This workflow looks for the biaxial strain in the (001) plane that brings the density of FeSi (P2_13) to 6.52 g/cm³, with a tolerance of 0.01 g/cm³. The calculations use r2SCAN in VASP 6.6.1. No run can be made at settings other than -0.8, 0, +0.8 and +1.6 %.

The search starts at +0.8 %, where the result is 6.45 g/cm³.

The current result is too low. Since stretching a crystal usually lowers its density, the next setting is chosen on the side that corrects this, which is -0.8 %. It gives 6.59 g/cm³.

The last two results define a straight line that reaches the target at about 0.00 %. Since the closest setting available is 0 %, the next run uses it and gives 6.52 g/cm³.

The search is complete after three runs, because this value is within the tolerance.